For TaVO5 (P2/m), the pressure is varied until the density comes within 0.030 g/cm³ of 6.471 g/cm³, with each setting calculated in SIESTA 5.4.2 at the LDA level. Runs are restricted to the settings 0, 5, 10 and 15 GPa.

The initial setting is 0 GPa, for which the calculation gives 6.238 g/cm³. Because pressure raises the density and the current value is too low, 10 GPa is chosen for the next run. It yields 6.670 g/cm³. A linear estimate places the target at about 5.4 GPa. Since 5 GPa is the nearest setting available, the next run is made there, with a result of 6.476 g/cm³. With this result inside the tolerance, the search is complete after three runs.

For reference, all runs are tabulated below in order of execution.

```
pressure (GPa)  density (g/cm³)
0                         6.238
10                        6.670
5                         6.476
```